**Lead vacancies: search for a prescribed defect formation energy**

Calculations with r2SCAN in the unnamed code are carried out on 10 lead vacancies, one at a time, to find one with a defect formation energy of 1.25 eV, within 0.20 eV. The outward shift of the neighbours of each candidate is known from earlier calculations and is listed below.

| candidate | crystal structure | defect | mean outward shift of neighbours (Å) |
|---|---|---|---|
| MoPbO4 | I4_1/a | Pb vacancy, cell of 23 atoms | 0.233 |
| GePb2 | I-4m2 | Pb vacancy (next to 4 Ge), cell of 29 atoms | −0.905 |
| Si3Ge6SnPb2 | P31m | Pb vacancy, cell of 35 atoms | −0.601 |
| ScTaPb2O6 | Amm2 | Pb vacancy, cell of 29 atoms | 0.237 |
| SiGe2Pb | Cm | Pb vacancy (site 2 of 2), cell of 31 atoms | −0.475 |
| CaRuPb2O6 | R-3 | Pb vacancy, cell of 29 atoms | 0.158 |
| PbO2 | Pbcn | Pb vacancy, cell of 23 atoms | 0.047 |
| Mg3Pb4Se4S3 | R3m | Pb vacancy (site 1 of 4), cell of 41 atoms | 0.075 |
| PbTiO3 | P4mm | Pb vacancy, +2% biaxial strain in the (001) plane, cell of 39 atoms | 0.080 |
| Pb7TeSe5S | R3m | Pb vacancy (site 5 of 7), cell of 41 atoms | 0.087 |

For lead vacancies, previous results indicate that the defect formation energy is mostly higher where the outward shift of the neighbours is larger. The next candidate is chosen on this basis.

For the Pb vacancy in MoPbO4, the first crystal considered, the calculation gives 5.86 eV. The value lies above the target. The search therefore moves to the Pb vacancy in SiGe2Pb, whose outward shift of the neighbours of −0.475 Å is smaller, and obtains 2.04 eV. Fitting a straight line to the last two points gives an outward shift of the neighbours of roughly −0.621 Å for the target. Among the candidates left, the Pb vacancy in Si3Ge6SnPb2, with −0.601 Å, is closest. Its result is 1.17 eV. With this result the search is complete after three runs. The crystal matches 1.25 eV within the tolerance.